Searching among crystals of two elements for a given density

Among 8 crystals of two elements, we look for one whose density comes to 5.1 g/cm³, allowing 0.2 g/cm³. The density is obtained with B86bPBE in ABACUS 3.10.1, candidate by candidate.

Each candidate's mean atomic mass is known beforehand and appears in the table below.

| candidate | mean atomic mass (u) |
|---|---|
| InP (zinc blende) | 72.9 |
| MgO (rock salt) | 20.2 |
| GaAs (zinc blende) | 72.3 |
| BaO (rock salt) | 76.7 |
| LiF (rock salt) | 13.0 |
| PbTe (rock salt) | 167.4 |
| HgTe (zinc blende) | 164.1 |
| ZnSe (zinc blende) | 72.2 |

In the search that follows, one guide is the trend seen earlier for crystals of two elements: where the mean atomic mass is higher, the density is mostly higher as well.

The first candidate is HgTe, whose density comes out at 7.3 g/cm³.

Since the value exceeds the target, the search moves to BaO, whose mean atomic mass of 76.7 u is lower. Its result is 5.8 g/cm³.

Fitting a straight line to the last two results gives about 35.9 u as the mean atomic mass for the target. With 20.2 u, MgO is the nearest candidate left, and it comes out at 3.5 g/cm³.

The linear estimate from the last two results is a mean atomic mass of about 59.5 u. Closest to this among those left is ZnSe at 72.2 u, giving 5.1 g/cm³.

Since this falls within the tolerance, the search is complete and this crystal is the answer.